## A search among crystals that contain gallium for a crystal with a given volume per atom

This protocol describes a search through 12 crystals that contain gallium for a volume per atom of 11.3 Å³, within 0.5 Å³. The candidates are calculated one by one with VASP at the PBE level.

Before the search, the mean atomic mass of each candidate is available. The values are these:

| candidate | mean atomic mass (u) |
|---|---|
| ScGaN2 (R-3m) | 36 |
| Al3Ga5N8 (P3m1) | 34 |
| GaMo6P (Pm-3) | 85 |
| GaHO2 (Pnma) | 26 |
| YGaIn2N4 (I4/mmm) | 56 |
| Ga3Sb2As (P3m1) | 88 |
| Ba4TaGaO8 (C2/m) | 66 |
| Nd3Ga2Ni6 (Im-3m) | 84 |
| Al5GaIn2As6N2 (Cm) | 57 |
| Zn2AlGaIn2O8 (C2/m) | 42 |
| Ga6P5N (P31m) | 49 |
| Dy6GaNi2 (Immm) | 129 |

Among crystals that contain gallium, a higher mean atomic mass mostly goes with a larger volume per atom, as earlier results show. We use this to choose which candidate to calculate.

For GaMo6P, the first candidate, the volume per atom is 14.9 Å³. Too high. The next candidate should have a lower mean atomic mass, so we take Ba4TaGaO8, whose mean atomic mass is 66 u. Result: 16.3 Å³. Against expectation, the value for Ba4TaGaO8 moved away from the target. We keep in mind that the mean atomic mass is only a rough guide and carry on. We are above the target and go to a lower mean atomic mass: the calculation for Zn2AlGaIn2O8, with a mean atomic mass of 42 u, yields 11.8 Å³. The search is complete: this is the crystal we were after, found after three runs.